The question is at which strain along [110] under uniaxial stress the mean nearest-neighbour distance of SrHfO3 (P4/mbm) reaches 2.168 Å, within 0.001 Å. Calculations with PBEsol in VASP provide the answer. Calculations are available only at -1.5, -0.75, 0, +0.75 and +1.5 %, so the search is confined to these settings.

The value obtained at 0 %, the starting point, is 2.173 Å. It is known that stretching a crystal usually moves its atoms apart. As the result so far was too high, the search continued with -1.5 %, yielding 2.164 Å. A straight line through the last two results reaches the target at about -0.83 %. The nearest available setting is -0.75 %, which gives 2.168 Å. This is close enough to the target of 2.168 Å, and the search ended after three runs.